Among 17 crystals of space group I-4, one with a band gap of 4.0 eV, within 0.3 eV, is sought. Calculations use HSEsol in VASP 6.6.1, for one candidate at a time. Before these calculations, the structures were relaxed with a different method, r2SCAN. Each candidate is listed below with its known mean atomic mass.

| candidate | mean atomic mass (u) |
|---|---|
| Sc2CdTe4 | 101.82 |
| CdCu2GeTe4 | 102.82 |
| Al4InSb4P | 74.08 |
| LiSiBO4 | 15.69 |
| YV2GaO8 | 32.38 |
| Cu2AgAsS4 | 54.77 |
| LiGeBO4 | 22.05 |
| LiPbBO4 | 41.28 |
| CuAgHgSnSe4 | 100.83 |
| Si4Ge5Sn | 59.42 |
| LuYV2O8 | 41.15 |
| MgCdGe2As4 | 72.71 |
| CuAg2AsS4 | 60.31 |
| AlGaInBiSb4 | 113.44 |
| Cu2ZnSnSe4 | 78.38 |
| YScV2O8 | 30.31 |
| YV2InO8 | 36.13 |

Earlier results for crystals of space group I-4 show that those with a higher mean atomic mass mostly have a smaller band gap. This guides the choice of candidate.

1. For Sc2CdTe4, the first candidate, the band gap is 2.2 eV.
2. This is too low. So a crystal with a lower mean atomic mass is next: Cu2ZnSnSe4, with a mean atomic mass of 78.38 u. It gives 0.7 eV.
3. Cu2ZnSnSe4 does not follow the rule of thumb. Its result is further from the target. Other factors besides the mean atomic mass must matter. We go on. Since the result is too low, YV2InO8 comes next. Its mean atomic mass of 36.13 u is lower. The calculation gives 3.5 eV.
4. The last two results define a straight line. It meets the target at a mean atomic mass of about 28.59 u. YScV2O8, at 30.31 u, is nearest among those left. It yields 4.0 eV.

This meets the target of 4.0 eV, so the search ends here.